# Which pressure gives InNi2Bi (P4mm) the desired mean nearest-neighbour distance

Target: a mean nearest-neighbour distance of 2.489 Å for InNi2Bi (P4mm), within 0.004 Å. Setting: pressure. Method: r2SCAN in the unnamed code. Calculations are available only at 0, 4, 8, 12 and 16 GPa.

The first run, at 4 GPa, gives 2.529 Å. The value so far is too high. Since pressure usually brings the atoms closer together, the next run uses 8 GPa. It gives 2.506 Å. The last two runs suggest, by a straight line, about 11.0 GPa. The closest setting we can use is 12 GPa. It yields 2.487 Å. This meets the target of 2.489 Å: at 12 GPa, the value is 2.487 Å. The search took three runs.